The volume per atom of Ba2HfTiO6 (Fm-3m) should come to 13.03 Å³, within 0.03 Å³. The biaxial strain in the (001) plane that achieves this is sought with PET-OMAD-S in UPET 0.3.1. At -3, -2, -1 and 0 % a run is possible, and at no other setting.

Run one: 0 %, giving 13.39 Å³.

Because stretching a crystal usually gives it more volume, a value that is too high calls for a move toward -2 %. There the result is 13.03 Å³.

Close enough to 13.03 Å³. The search stops after two runs.